Finding the share of As replaced by N that gives BAs (zinc blende) the wanted mean nearest-neighbour distance

The question was which share of As replaced by N brings the mean nearest-neighbour distance of BAs (zinc blende) to 1.8081 Å, give or take 0.0200 Å. I answered it with PET-OMAD-S+D3(BJ) runs in UPET. The calculations can only be done at 0, 25, 50, 75 and 100 %, so those are the values to pick from.

First I tried 0 %. The result was 2.0524 Å. The value from the first run was too high, and that run already used an extreme setting. So the search can only go one way. 25 % comes next and gives 1.8186 Å. This lies within the tolerance of the target. The search took two runs.